Runs with PBE in CP2K determine at which share of S replaced by Se the mean nearest-neighbour distance of ReMoS4 (single layer) equals 2.399 Å, within 0.002 Å. Only the settings 0, 12.5, 50, 75 and 100 % are available for runs.

Starting at 75 %, the calculation gives 2.481 Å. To find the direction after a result above the target, we run at 12.5 % and obtain 2.404 Å. Since the last step did not go far enough, the next run lies beyond it, at 0 %, and gives 2.398 Å. With the result inside the tolerance around the target of 2.399 Å, the search finishes after three runs.